The task is to find the biaxial strain in the (10-10) plane that brings the density of SiGe (R-3m) to 3.766 g/cm³, within 0.010 g/cm³, with PBE calculations in CP2K 2026.2. No settings other than 0, +1, +2 and +3 % were accessible to the calculations.

The initial run at 0 % yields 3.787 g/cm³. The result is too high, and because stretching a crystal usually lowers its density, the search moves to +2 %, where the value is 3.671 g/cm³. Since the target falls between the results at 0 % and +2 %, the next run is at +1 %, which gives 3.728 g/cm³. Neither 0 % nor +1 %, adjacent among the available settings, gives a result within the tolerance, although the target of 3.766 g/cm³ lies between them. The better of the two is 0 %, with 3.787 g/cm³. A straight line through both results meets the target at roughly +0.4 %.